This search uses r2SCAN in GPAW 26.7.0 to find out at which strain along [001] under uniaxial stress the maximum zone-centre phonon frequency without LO shift of MgPd (CsCl type) comes to 240.3 cm⁻¹, within 0.4 cm⁻¹. Runs can be done only at 0, +1, +2 and +3 %, and at no other settings.

We start at +3 %, which gives 248.7 cm⁻¹. Run one used an extreme setting, and its value was too high. That leaves settings on one side only, and +2 % comes next, giving 246.8 cm⁻¹.

The result moved toward the target without reaching it, so +1 % comes next. It gives 243.3 cm⁻¹. Using a straight line through the two latest runs, the estimate is about +0.1 %. The nearest setting available is 0 %. Result: 240.2 cm⁻¹. The run at 0 % gives 240.2 cm⁻¹ and meets the target. The search took four runs in total.